### Control of the density of V2FeAu (P4/mmm) by way of the pressure

The task is to determine the pressure that brings the density of V2FeAu (P4/mmm) to 11.44 g/cm³ ± 0.04 g/cm³, by calculations with PBEsol in VASP 6.6.1. Results can be obtained at 0, 4, 8, 12 and 16 GPa, but not at intermediate settings.

Starting at 4 GPa, the calculation returns 11.22 g/cm³. The current result is too low, and pressure raises the density. This points to 8 GPa as the next setting. The run there gives 11.43 g/cm³. This meets the tolerance. The search is complete.